## Selection among crystals that contain tellurium by maximum zone-centre phonon frequency without LO shift

Here the aim was a maximum zone-centre phonon frequency without LO shift of 163 cm⁻¹, within 9 cm⁻¹, among 12 crystals that contain tellurium. Each candidate was calculated in turn at the PBE level in Quantum ESPRESSO.

Earlier calculations provide the volume per atom for every candidate, as given below.

```
candidate  structure  volume per atom (Å³)
MgCdTeS          R3m                29.531
InTe       rock salt                30.886
ScCuTe2         P3m1                26.448
TaCu3Te4       P-43m                27.045
BeTe        wurtzite                22.728
Sr2TeO          R-3m                26.355
Rb2TeI6        Fm-3m                47.075
Cd4HgTe5        Imm2                36.535
RbKLa2Te4       C2/m                40.701
Cu3TeS3Cl        R3m                20.675
SnPbTe2         R-3m                34.036
ZnHg2Te3          C2                31.591
```

For crystals that contain tellurium, earlier results indicate that the maximum zone-centre phonon frequency without LO shift is mostly lower where the volume per atom is larger. This served as a guide in the search.

For BeTe, the first candidate, the calculated maximum zone-centre phonon frequency without LO shift is 495 cm⁻¹. Being too high, the value calls for a larger volume per atom. For Rb2TeI6, with 47.075 Å³, the result is 157 cm⁻¹. With this result within the tolerance, the crystal meets the target of 163 cm⁻¹, and no further candidates were examined.